The target is a transverse speed of sound of 1.56 km/s, within 0.04 km/s, and the candidates are 13 crystals of space group Cm that contain sulfur. Calculations with MACE-MPA-0 in MACE 0.3.16 are run for one candidate after another. Before the search begins, the volume per atom of each candidate is taken from earlier calculations and listed in the table that follows.

| candidate | volume per atom (Å³) |
|---|---|
| MnZnSeS | 22.9 |
| Zn4Cd2TeSe2S3 | 24.7 |
| Pt4Se3S5 | 22.0 |
| La4TeS3O4 | 20.6 |
| ZnHg2Se2S | 27.0 |
| MnHgS2 | 24.7 |
| ZnNiSeS | 19.7 |
| Zn2CdTe2S | 28.3 |
| Al3InS6 | 20.6 |
| Zr2Ti2SeS7 | 22.5 |
| ZnPb2Se2S | 29.1 |
| Zn4Cd2Te2SeS3 | 25.8 |
| Zr2V2SeS7 | 21.3 |

The choice of candidates is guided by earlier results for crystals of space group Cm that contain sulfur: there, a larger volume per atom mostly comes with a lower transverse speed of sound.

For the first candidate, Zn4Cd2Te2SeS3, the calculation gives 1.93 km/s. The last result exceeds the target, so ZnHg2Se2S is calculated next, with a larger volume per atom of 27.0 Å³. It gives 1.54 km/s. That meets the target of 1.56 km/s within the tolerance, and the search stops after two runs.